The aim was to find the biaxial strain in the (001) plane at which the minimum direct gap of CaHBr (P4/nmm) reached 4.55 eV, within 0.01 eV. This was determined by calculations with r2SCAN+D3(BJ) in the unnamed plane-wave code. The runs were restricted to the following settings: -1, 0, +1 and +2 %.

Starting at 0 %, the calculation returned 4.46 eV. The result fell short of the target, but one run alone did not indicate the direction. A second run at +2 % gave 4.30 eV. A straight line through the last two runs reached the target at about −1.1 %. The nearest available setting, −1 %, gave 4.55 eV. This lay within the tolerance, and no further settings were tried.

Each of the runs described above appears in the table below, in the order in which it was made.

\begin{tabular}{lr}
\hline
strain (\%) & minimum direct gap (eV) \\
\hline
0 & 4.46 \\
2 & 4.30 \\
-1 & 4.55 \\
\hline
\end{tabular}